## Matching a target surface energy within a set of films that contain aluminium

Among 10 films that contain aluminium, we look for one with a surface energy of 0.73 J/m² within 0.06 J/m², calculating the surface energy with MACE-MPA-0+D3(BJ) in MACE for one candidate at a time. Previous calculations already determine the mean nearest-neighbour distance for every candidate, which the table summarises.

| candidate | crystal structure | film | mean nearest-neighbour distance (Å) |
|---|---|---|---|
| Al3PN2(100) | Imm2 | 8.4 Å | 1.94 |
| AlInAs2(11-20) | R3m | 8.4 Å | 2.49 |
| Hf2AlPt2Sb(110) | I-42d | 8.8 Å | 2.63 |
| Ga3AlN4(010) | Cm | 6.3 Å | 1.87 |
| Al3GaIn2N6(10-10) | P31m | 9.9 Å | 1.91 |
| GaAlSb2(11-20) | R3m | 6.6 Å | 2.63 |
| Al3In3Sb2AsP3(10-10) | P31m | 18.9 Å | 2.49 |
| Al2Ga3As5(11-20) | R3m | 4.1 Å | 2.43 |
| MgAlInO4(11-20) | R3m | 8.2 Å | 1.92 |
| AlN(110) | zinc blende | 4.6 Å | 1.82 |

Among films that contain aluminium, a larger mean nearest-neighbour distance mostly goes with a lower surface energy, according to earlier results. The search uses this to pick the next candidate.

We calculate Ga3AlN4(010) first and obtain 2.08 J/m².

The result is too high. A larger mean nearest-neighbour distance points to AlInAs2(11-20), with 2.49 Å, and the calculation gives 0.71 J/m².

The result matches the target within the tolerance, which identifies this crystal as the one sought.